Calculations with PBEsol in VASP are used to find the pressure at which YPtSb (half-Heusler) attains a lattice thermal conductivity at 300 K of 6.0 W/(m K), to within 0.1 W/(m K). Calculations are available only at the settings 0, 0.5, 1, 1.5 and 2 GPa.

The search begins at 0 GPa, where the result is 5.3 W/(m K). The value from the first run, made at the end of the available range, is too low. The search accordingly moves to the settings that remain on one side, beginning with 0.5 GPa, which gives 5.5 W/(m K). Continuing in the same direction, the next run at 1 GPa gives 5.8 W/(m K). The last two runs, joined by a straight line, point to roughly 1.33 GPa. At 1.5 GPa, the closest setting that can be used, the result is 6.0 W/(m K). This satisfies the tolerance, which concludes the search.